## Which pressure gives CdO (rock salt) the wanted Debye temperature

This entry records a search over pressure for CdO (rock salt). The target is a Debye temperature of 360 K, within 1 K, and each run is a PBEsol calculation in VASP 6.6.1. The available runs cover 0, 2, 4, 6 and 8 GPa and nothing in between.

Starting at 0 GPa, I obtain 348 K. My first run used a setting at one end of the available range, and the value came out too low. That left only the settings on one side. I ran 4 GPa next, and it gave 360 K. This result meets the target within the tolerance, and two runs were enough.